Finding the biaxial strain in the (11-20) plane that gives Mn4SiGe3 (R3) a chosen volume per atom

We want to know at which biaxial strain in the (11-20) plane the volume per atom of Mn4SiGe3 (R3) reaches 13.542 Å³, within 0.040 Å³. We answer this with PBE calculations in the unnamed plane-wave code. Runs are available at -1.5, 0, +1.5 and +3 % and at no other settings.

Starting at -1.5 %, we get a result of 12.797 Å³. The value obtained so far is too low. Since stretching a crystal usually gives it more volume, the next run uses 0 %, which gives 13.045 Å³. From the last two results, a linear estimate places the target at roughly +3.0 %. The run at +3 %, the nearest available setting, yields 13.558 Å³. That is within the tolerance, and the search stops here, after three runs in total.

The following table gathers the runs described above, kept in the order in which they were done.

\begin{tabular}{lr}
\hline
strain (\%) & volume per atom (Å³) \\
\hline
-1.5 & 12.797 \\
0 & 13.045 \\
3 & 13.558 \\
\hline
\end{tabular}